The question is which isotropic strain brings the minimum direct gap of CdF2 (fluorite) to 3.46 eV, within 0.01 eV. Calculations with PBEsol in the unnamed code answer it. The available settings are -3, -2.5, -2, -1.5, -0.5, 0, +0.5, +1, +1.5, +2 and +2.5 %. No others can be run.

Run one is at 0 %. It gives 3.43 eV. That is too low. The direction is not yet clear, so a second run follows at +2.5 %. It gives 3.26 eV. A straight line through the last two runs reaches the target near -0.44 %. The nearest available setting is -0.5 %. It gives 3.46 eV. The value falls inside the tolerance. The search took three runs in all.